We sought the biaxial strain in the (001) plane at which the mean nearest-neighbour distance of AlF3 (ReO3 type) reaches 1.7596 Å, within 0.0020 Å. The mean nearest-neighbour distance was calculated with LDA in VASP 6.6.1. Only -3, -2, -1 and 0 % are available as settings for the runs.

We started at 0 %. This gives 1.7849 Å. It is known that stretching a crystal usually moves its atoms apart. The result so far was too high, so the next setting was -2 %. This gave 1.7605 Å. This lies within the tolerance, which ends the search after two runs.